Picking out a crystal with the right formation energy from crystals that contain niobium

The task is to pick, from 12 crystals that contain niobium, a crystal whose formation energy is -0.382 eV/atom, give or take 0.090 eV/atom. Each candidate is calculated in turn with PBE, using VASP. Before we begin, it helps to look at the mean nearest-neighbour distance of each candidate. The values come from earlier calculations and are shown below.

| candidate | mean nearest-neighbour distance (Å) |
|---|---|
| Ti3Nb3Al2C4 (P-3m1) | 2.2709 |
| Li2NbAsO6 (R3) | 1.9181 |
| KCaNbWO6 (F-43m) | 2.1495 |
| Zr4Ti2NbMoSi8 (Cm) | 2.5400 |
| Sr2NbGaO6 (Fm-3m) | 2.1549 |
| NbV2B3 (P-3m1) | 2.1811 |
| Na2NbSbO6 (Fm-3m) | 2.1431 |
| TaNb3P4 (Pm) | 2.4508 |
| HfNb2N3 (I4/mmm) | 2.1879 |
| Na2TaNbO6 (Fm-3m) | 2.1520 |
| NbAsO5 (Cc) | 1.8056 |
| Nb4CS2N (P-3m1) | 2.3046 |

When we choose among the candidates, a pattern from earlier results helps. In crystals that contain niobium, those with a larger mean nearest-neighbour distance mostly also have a higher formation energy. First we take Ti3Nb3Al2C4, for which the formation energy is -0.723 eV/atom. Too low. So the next pick has a larger mean nearest-neighbour distance. TaNb3P4, with 2.4508 Å, gives -0.392 eV/atom. Because this result is within the tolerance, this crystal is the one we were looking for.